Using PET-OMat-S in UPET, we search 14 crystals of three elements for one with a longitudinal speed of sound of 3.6 km/s, allowing a deviation of 0.1 km/s. Candidates are calculated one at a time.

We start from the mean nearest-neighbour distance of each candidate, which earlier calculations have already provided:

```
candidate,structure,mean nearest-neighbour distance (Å)
Zn4TeSe3,P-43m,2.5218
Mn2SiGe,P2_1,2.3564
ScInN2,Amm2,2.2695
K3Cd2Cl7,I4/mmm,2.7796
Al2NiRh,C2/m,2.5206
Ta2Nb3C5,P-6m2,2.2741
Co2IrRu,P4/mmm,2.5850
Ag4TeS5,I4/m,2.6044
Cr4GeS8,F-43m,2.2415
AlCo3Ni4,P2/m,2.4484
W3SiC4,P-43m,1.9438
PtIrSi2,Pmc2_1,2.4228
Sc3CoCu2,P-3m1,2.7386
Fe2SiGe,P2_1,2.3108
```

We can narrow the search with a trend seen in earlier results for crystals of three elements: those with a larger mean nearest-neighbour distance mostly have a lower longitudinal speed of sound.

The search starts with AlCo3Ni4, which gives 5.9 km/s.

That is too high. Moving to a larger mean nearest-neighbour distance, we take Sc3CoCu2, whose mean nearest-neighbour distance is 2.7386 Å. Its result is 5.3 km/s.

Too high. The next choice is K3Cd2Cl7, with a larger mean nearest-neighbour distance of 2.7796 Å, and it yields 3.6 km/s.

The search ends here, as this crystal matches what we were looking for.